Here we search for the pressure that brings the minimum direct gap of LiNbO3 (R-3c) to 2.705 eV, to within 0.005 eV. Each trial is a calculation with PBEsol in VASP. Only 0, 3, 6 and 9 GPa are available as settings for the runs, and any answer must be chosen from among them.

A first run at 3 GPa gives us 2.678 eV.

The value falls short of the target, but we need a second point to see the trend. At 0 GPa we obtain 2.646 eV.

The last two runs define a straight line that crosses the target at around 5.5 GPa. At 6 GPa, the closest setting to that, the result is 2.708 eV.

That result is close enough to the target, 2.705 eV, and the search ends after three runs.

For reference, here are all of these runs again, in the order they were made.

| pressure (GPa) | minimum direct gap (eV) |
|---|---|
| 3 | 2.678 |
| 0 | 2.646 |
| 6 | 2.708 |